**Selection of a crystal with a given density from crystals that contain fluorine**

This search determines which of 11 crystals that contain fluorine reaches a density of 5.896 g/cm³ within 0.100 g/cm³. The density is obtained with PET-OMAD-S in UPET, for one candidate per run.

Known values of mean atomic mass for all candidates:

```
candidate            mean atomic mass (u)
MgCdF4 (Cmmm)                       35.45
Li4ClF3 (Pm-3m)                     15.03
PdF2 (rutile)                       48.14
SrCuSeF (P4/nmm)                    62.28
Cs2SiF6 (Fm-3m)                     45.32
AlTlF4 (P4/mmm)                     51.23
Cs2NaYF6 (Fm-3m)                    49.17
BaSrF4 (P4/mmm)                     50.16
Ba3In2O5F2 (I4/mmm)                 63.30
ScInF6 (R-3)                        34.22
K2MgZnF6 (Fm-3m)                    28.19
```

In earlier results for crystals that contain fluorine, crystals with a higher mean atomic mass mostly also had a higher density, and this is used to direct the search.

1. For ScInF6, the first crystal calculated, the density comes out as 3.502 g/cm³.
2. The value is too low. SrCuSeF, with its higher mean atomic mass of 62.28 u, is calculated next and yields 5.894 g/cm³.

This crystal meets the criterion, which concludes the search.